**Searching crystals of space group R3 for a chosen band gap**

Among 10 crystals of space group R3, we search for one whose band gap equals 3.1 eV to within 0.1 eV. Each candidate is calculated in turn with PBEsol in VASP. The geometries were taken from an earlier relaxation with PBE. We start from the mean atomic mass of the candidates, which is known and listed here.

```
candidate	mean atomic mass (u)
Sc2FeRuO6	34.3
Co3NiSi3Ge	49.0
Al3GaIn4S12	49.7
Sc2AlGaS6	37.9
Y3ScO6	40.8
TaV2MoSe6	85.3
Zn2GeSnO6	41.8
FeRuBi2O6	67.1
Co3RuSi3Ge	54.3
Mg2TiGeO6	26.5
```

The choice of candidates is guided by earlier results for crystals of space group R3, in which a higher mean atomic mass usually came with a smaller band gap.

For Co3RuSi3Ge, the first candidate, the calculated band gap is 0.0 eV.

As the value is too low, the next candidate should have a lower mean atomic mass. For Mg2TiGeO6, with 26.5 u, the calculation gives 3.1 eV.

Since this result falls within the tolerance, this is the crystal that was sought, found after two runs.